We sought, among 15 films that contain aluminium, one with an electron affinity of 2.815 eV, within 0.080 eV. The electron affinity was calculated for one candidate at a time, using HSE06@PBE in GPAW 26.7.0. Each structure had been relaxed with PBEsol before the present calculations. Below, the candidates are listed together with their band gap, taken from earlier calculations.

```
candidate	crystal structure	film	band gap (eV)
Al5InSeC3S2(10-10)	–	10 Å, In at the surface	1.720
AlP(11-20)	wurtzite	11.6 Å	2.557
AlH3(010)	Pnnm	11.0 Å	3.973
Al2InAs3(11-20)	P3m1	6.2 Å	0.951
GaAlP2(11-20)	R3m	7.7 Å	1.989
Al5InAs3P3(010)	Cm	12.0 Å	1.714
Al2InAs2P(010)	Cm	4.1 Å	2.601
AlGa3In2N6(10-10)	P31m	14.8 Å	2.397
AlGa2AsP2(11-20)	P3m1	3.9 Å	2.571
Li3Al2GaO6(010)	C2/m	4.3 Å	4.052
Al2GaSb3(100)	Imm2	8.7 Å	1.214
LiAlF4(110)	P-43m	8.8 Å	8.915
Al4GaP5(100)	Imm2	5.8 Å	1.045
AlN(110)	zinc blende	9.3 Å	3.879
Al2Ga3As5(010)	Cm	8.1 Å	1.705
```

Guided by earlier results for films that contain aluminium, candidates were chosen on the basis that a larger band gap mostly goes with a smaller electron affinity among them. For Al2Ga3As5(010), the first candidate, the calculated electron affinity is 3.820 eV. Next, Li3Al2GaO6(010) was chosen for its larger band gap of 4.052 eV, since the previous value was too high. It yields 2.687 eV. From the last two results, a straight line meets the target at a band gap of roughly 3.787 eV. Among those left, AlN(110) is nearest with 3.879 eV, and its result is 2.759 eV. With this result within the tolerance, the crystal meets the target of 2.815 eV, and no further candidates were examined.